Screening of crystals of space group P-6m2 for a specified minimum direct gap

This memo sets out a search among 13 crystals of space group P-6m2 for a minimum direct gap of 4.41 eV within 0.08 eV, calculating one candidate at a time with optB86b-vdW in VASP.

Earlier calculations give the following values of mean nearest-neighbour distance for the candidates.

| candidate | mean nearest-neighbour distance (Å) |
|---|---|
| BP | 1.8547 |
| B2PN | 1.6869 |
| InBPN | 1.9779 |
| AlB3N4 | 1.5655 |
| AlBPN | 1.8304 |
| GaInS2 | 2.4476 |
| GaBPN | 1.8522 |
| Ca2ZnO3 | 2.2215 |
| BN | 1.4506 |
| GaInTe2 | 2.7019 |
| YHSe | 2.4515 |
| WMoSe2S2 | 2.4776 |
| InSe | 2.6696 |

Earlier results for crystals of space group P-6m2 show that those with a larger mean nearest-neighbour distance mostly have a smaller minimum direct gap. This guides the choice of candidates. The first calculation, for BP, yields 0.81 eV. Next comes BN, chosen for its smaller mean nearest-neighbour distance of 1.4506 Å because the last result was too low, and it yields 4.41 eV. This crystal meets the requirement, and no further candidates need checking.